Our goal was a volume per atom of 31.85 Å³, within 0.30 Å³, for Tl3SbCl6 (Fm-3m). The question was which pressure gave this, and we found out by calculation with PBE in Quantum ESPRESSO. We restricted ourselves to 0, 1.5, 3 and 6 GPa, because no calculations could be carried out at any other setting.

We started at 0 GPa and got 36.24 Å³.

We were too high at this stage. Since pressure lowers the volume per atom, we moved to 3 GPa, on the side that should correct this. That run gave 32.04 Å³. This was within the tolerance, so the search stopped here.